## Finding a crystal with a given transverse speed of sound among crystals that contain cadmium

The question was which of 10 crystals that contain cadmium reaches a transverse speed of sound of 3.72 km/s within 0.09 km/s, and we answered it by calculating one candidate at a time with MACE-MPA-0 in MACE 0.3.16. Earlier calculations provide the volume per atom for the candidates, as summarised in the table.

| candidate | structure | volume per atom (Å³) |
|---|---|---|
| CdPbTeSe | R3m | 29.393 |
| Cd2SiGeO6 | R-3 | 10.127 |
| ZnCdCu2O4 | P4/mmm | 10.840 |
| ZnCd2Se3 | P3m1 | 27.971 |
| SrCaCd4Sb4 | C2/m | 30.569 |
| MgGa4CdO8 | R3m | 11.316 |
| In2CdGeAs4 | I-42m | 28.106 |
| MgSc4CdO8 | F-43m | 12.791 |
| MgCdSe2O8 | C2/m | 14.020 |
| Mg2ZnCdAgAu | P3m1 | 18.822 |

Among crystals that contain cadmium, a larger volume per atom has mostly gone with a lower transverse speed of sound in earlier results, and this guides which candidate to try. For In2CdGeAs4, the first candidate, the transverse speed of sound is 1.95 km/s. The value is below the target, and the next candidate therefore has a smaller volume per atom. For MgGa4CdO8, with 11.316 Å³, the result is 3.13 km/s. Too low, so a smaller volume per atom was needed next. Cd2SiGeO6, with a volume per atom of 10.127 Å³, yields 3.76 km/s. This lies within the tolerance around the target of 3.72 km/s, so this crystal is the one sought, found after three runs.